A survey of crystals of space group I-4 that contain sulfur for a chosen band gap

Which of 8 crystals of space group I-4 that contain sulfur has a band gap of 1.414 eV, within 0.100 eV? The band gap is determined for one candidate at a time with VASP using DD-RSH-CAM. Structural relaxation preceded the calculations and was performed with r2SCAN.

The table below gives the mean atomic mass of each candidate, which is known beforehand.

```json
[
  {"candidate": "Cu2ZnSnS4", "mean atomic mass (u)": 54.9},
  {"candidate": "Li2CuPS4", "mean atomic mass (u)": 29.6},
  {"candidate": "CuAu2PS4", "mean atomic mass (u)": 77.1},
  {"candidate": "Na2CuPS4", "mean atomic mass (u)": 33.6},
  {"candidate": "AlGaAu2S4", "mean atomic mass (u)": 77.4},
  {"candidate": "CuAg2PS4", "mean atomic mass (u)": 54.8},
  {"candidate": "AlGaAg2S4", "mean atomic mass (u)": 55.1},
  {"candidate": "Na2AlGaS4", "mean atomic mass (u)": 33.9}
]
```

Earlier results for crystals of space group I-4 that contain sulfur show that those with a higher mean atomic mass mostly have a smaller band gap, and this trend guided the choice of candidates.

1. The first candidate is Li2CuPS4, whose band gap comes out as 4.193 eV.
2. Too high a result leads next to CuAu2PS4, whose mean atomic mass of 77.1 u is higher, and the calculation gives 1.470 eV.

This crystal is therefore the one that was sought, and the search ended there.